## Search over thickness of a film with (110) faces for a target mean nearest-neighbour distance of GaN (zinc blende)

The aim was to find the thickness of a film with (110) faces at which the mean nearest-neighbour distance of GaN (zinc blende) reached 1.932 Å, within 0.002 Å. This was determined by calculations with PET-OMat-S in UPET 0.3.1. No settings other than 4.9, 8.1, 11.3 and 14.6 Å could be used for the runs.

The first run, at 4.9 Å, gave 1.894 Å. Because the opening run sat at an extreme of the range and its result fell short of the target, the search continued from the one side left open. Setting 8.1 Å was tried next and yielded 1.923 Å.

Although the previous step moved towards the target, it fell short, and a run at 11.3 Å followed. The result was 1.933 Å. This met the target of 1.932 Å within the tolerance, and no further runs were made.